**Searching among crystals that contain oxygen for a target minimum direct gap**

To find the crystal among 9 crystals that contain oxygen whose minimum direct gap is 1.0 eV, within 0.1 eV, the candidates were calculated one by one with VASP at the LDA level.

The table below gives the formation energy for each candidate, taken from earlier calculations.

| candidate | structure | formation energy (eV/atom) |
|---|---|---|
| Rb2CdSe2O6 | R-3m | -1.56 |
| ZrHf3O8 | P-4m2 | -3.96 |
| SrAl2SnO6 | R32 | -2.90 |
| LaYAl2O6 | R32 | -3.77 |
| LiGaO2 | P6_3/mmc | -2.13 |
| Li2S3N2O3 | C2 | -0.71 |
| SrCaHf2O6 | I-42m | -3.79 |
| Sc3InO6 | Cm | -3.37 |
| ZrGeO4 | Pmmn | -2.73 |

The choice of candidates was guided by earlier results for crystals that contain oxygen, which show that those with a higher formation energy mostly have a smaller minimum direct gap. I started with Rb2CdSe2O6, and its minimum direct gap comes out as 4.1 eV. As this is too high, a crystal with a higher formation energy was needed, so Li2S3N2O3 (formation energy of -0.71 eV/atom) came next and gave 0.9 eV. That is within the tolerance, which identifies this crystal as the one being searched for.